### Finding the biaxial strain in the (001) plane at which Pt (fcc) attains a target density

The question here is at which biaxial strain in the (001) plane the density of Pt (fcc) reaches 22.002 g/cm³, within 0.020 g/cm³. I answered it with LDA calculations in VASP. Only a fixed set of settings could be run, namely -1.2, 0, +1.2 and +2.4 %.

The first run, at +1.2 %, gave 21.667 g/cm³.

The last result was too low, and because stretching a crystal usually lowers its density, the following run used -1.2 %. It returned 21.992 g/cm³.

The result meets the target of 22.002 g/cm³ within the tolerance, which ended the search after two runs.